For TaGaO4 (Cmc2_1), the biaxial strain in the (010) plane is varied until the strain normal to the plane lies within 0.200 % of -0.938 %. The strain normal to the plane at each setting is calculated with PET-OMat-S in UPET 0.3.1. Runs are available only at -2, -1, +1 and +2 %.

The search starts at +2 %, where the value is -1.962 %.

The result so far is too low. Since a crystal that is stretched in a plane usually gets thinner across it, the next run uses +1 %, which gives -1.027 %.

The value falls inside the tolerance, and the search ends here.